## Searching crystals that contain molybdenum for a given formation energy

The question was which of 9 crystals that contain molybdenum has a formation energy of -1.0879 eV/atom, within 0.0800 eV/atom. I calculated the formation energy one candidate at a time with PBE in GPAW.

The mean atomic mass was already known for every candidate, as listed below.

```
candidate         mean atomic mass (u)
TiMoC (I-4m2)                       52
WMoO6 (P4/nmm)                      47
Ti3MoN2 (Imm2)                      45
NbVMo2O10 (P4mm)                    35
FeMoPbP (Pm)                        97
MoS3 (ReO3 type)                    48
HfMo3N4 (C2/m)                      65
CrMoB4 (P-6m2)                      32
W3Mo2 (C2/m)                       149
```

For crystals that contain molybdenum, previous results suggest that the mean atomic mass and the formation energy mostly rise together. Candidates with a higher mean atomic mass should therefore have a higher formation energy, and I chose on that basis.

The first candidate was NbVMo2O10, and its formation energy came out as -2.1977 eV/atom.

That is too low, so the next candidate needed a higher mean atomic mass: FeMoPbP, with 97 u. It gave 0.0296 eV/atom.

The last two results, joined by a straight line, point to a mean atomic mass of about 66 u. Among those left, HfMo3N4 is closest with 65 u. Its result was -0.6421 eV/atom.

Going by a straight line through the last two results, a mean atomic mass of about 44 u should hit the target. That made Ti3MoN2, with 45 u, the next choice, and it gave -1.0513 eV/atom.

This one fits, and the search ended after four runs.